At which share of Ca replaced by La does CaAl2 (cubic Laves) have a distance to the site's neighbours of 3.345 Å? A deviation of up to 0.001 Å is accepted. The search uses PBE+D4 calculations run in CP2K 2026.2. No runs can be made at settings other than 0, 6.25, 12.5 and 25 %.

Run 1: 0 %. Result: 3.329 Å.

Step one took the extreme setting. The value came out too low. This leaves settings on a single side. 12.5 % is chosen next. The result is 3.345 Å. The tolerance is met. The search concludes with two runs in total.